## Searching crystals of space group I-4m2 for a chosen band gap

The task is to find which of 8 crystals of space group I-4m2 has a band gap of 1.910 eV, within 0.080 eV. We shall calculate the band gap with rSCAN in GPAW, taking one candidate after another. A separate method, r2SCAN, was used to relax the crystal structures before these calculations were run.

The following table gives the mean atomic mass of each candidate. These values are already known.

```
candidate,mean atomic mass (u)
TaMoN,96.97
Al2BAsP2,33.61
GaIn2As2N,77.20
Sc2AsPO8,26.98
AlIn2PN2,52.60
BaSrCu4O4,54.31
WMoN,97.93
AlB2PN2,17.93
```

We can use earlier results for crystals of space group I-4m2 here: those with a higher mean atomic mass mostly have a smaller band gap, so this guides the choice.

1. The first candidate is TaMoN. Its band gap comes out as 0.000 eV.
2. That falls short of the target, so we choose a candidate with a lower mean atomic mass, namely BaSrCu4O4 at 54.31 u. The calculation gives 1.946 eV.

This is within the tolerance, so this crystal is the one we were looking for.